Using PBE0@PBE in GPAW 26.7.0, we calculate the minimum direct gap of 10 crystals that contain arsenic one at a time until one comes to 7.0 eV, within 0.2 eV. The calculations start from structures that had already been relaxed with PBEsol. For every candidate we already know the mean atomic mass, given in the following table.

```
candidate,mean atomic mass (u)
Ga5SbAs4 (Imm2),77
AlGa4InAs6 (Cm),73
Lu2AsPO8 (I-4m2),49
Al5As3P2 (Cm),42
AgAsF4 (Pmn2_1),43
Al3InAs4 (Pm),62
Al2AsP (P3m1),40
Ca3AsPO8 (R3m),27
LiMgAs (half-Heusler),35
Ga5SbAs2P2 (Cm),68
```

Among crystals that contain arsenic, a higher mean atomic mass has mostly gone together with a smaller minimum direct gap in earlier results. This helps us decide which candidate to try.

The first candidate is Ga5SbAs4, and its minimum direct gap comes out as 1.3 eV.

The result is below the target, so we pick a crystal with a lower mean atomic mass. Ca3AsPO8, at 27 u, gives 7.1 eV.

So this is the crystal in question, and no further candidates need to be checked.